**Searching crystals that contain hafnium for a chosen bulk modulus**

Which of 9 crystals that contain hafnium has a bulk modulus of 230 GPa, within 6 GPa? We calculate the bulk modulus for one candidate at a time with PET-OMAD-S in UPET. The table below shows the formation energy of each candidate, as found in earlier calculations.

```
candidate           formation energy (eV/atom)
HfMo2CN2 (P3m1)                         -0.634
HfTa2V2C5 (Immm)                        -0.663
HfV3Si4 (Pm)                            -0.550
HfSiGeN4 (Pm)                           -0.937
ZrHfTi2Si4Ge4 (C2)                      -0.565
Hf3InN4 (Pm-3m)                         -1.293
LiHfPd2 (Heusler)                       -0.629
ZrHfN2 (Pmmn)                           -1.929
HfVSiGe (Cm)                            -0.340
```

A guide for crystals that contain hafnium: when the formation energy is higher, the bulk modulus is mostly lower. Earlier results show this.

ZrHfTi2Si4Ge4 is tried first. Its bulk modulus is 123 GPa.

This lies below the target. We move to a lower formation energy and pick Hf3InN4 (-1.293 eV/atom). It gives 229 GPa.

So this crystal is the one. The search took two runs.